### Matching a desired effective hole mass across crystals of space group Fm-3m

The aim is to identify one of 8 crystals of space group Fm-3m with an effective hole mass of 0.52 mₑ, accurate to 0.02 mₑ, and PBEsol calculations in CP2K 2026.2 are carried out candidate by candidate. The structures had been optimised beforehand with r2SCAN, a different method from that of the present calculations. Previous calculations have established the minimum direct gap for each candidate, and the table that follows gathers these results.

```json
[
  {"candidate": "ZrTiPb2O6", "minimum direct gap (eV)": 2.329},
  {"candidate": "HfTiPb2O6", "minimum direct gap (eV)": 2.395},
  {"candidate": "Rb2AgSbCl6", "minimum direct gap (eV)": 2.240},
  {"candidate": "Rb2AgBiCl6", "minimum direct gap (eV)": 2.652},
  {"candidate": "Sr2ZrPbO6", "minimum direct gap (eV)": 2.756},
  {"candidate": "LiRePb2O6", "minimum direct gap (eV)": 1.508},
  {"candidate": "Rb2YAgCl6", "minimum direct gap (eV)": 3.904},
  {"candidate": "MgPb2TeO6", "minimum direct gap (eV)": 2.490}
]
```

Among crystals of space group Fm-3m, earlier results indicate that a larger minimum direct gap mostly goes together with a larger effective hole mass, which served as a guide in selecting the next candidate.

The first calculation, for MgPb2TeO6, returns 0.62 mₑ.

As the result exceeds the target, the search turns to a crystal with a smaller minimum direct gap, namely Rb2AgSbCl6 (2.240 eV), and obtains 0.37 mₑ.

On a linear estimate from the two latest results, the target corresponds to a minimum direct gap of roughly 2.390 eV, so HfTiPb2O6 (2.395 eV), the closest of those left, is calculated next and yields 0.42 mₑ.

Taken together, the results obtained so far and the rule that guided the search place the desired crystal at a minimum direct gap between 2.395 eV and 2.490 eV, yet none of the untried candidates falls within that window. The closest value came from MgPb2TeO6, at 0.62 mₑ.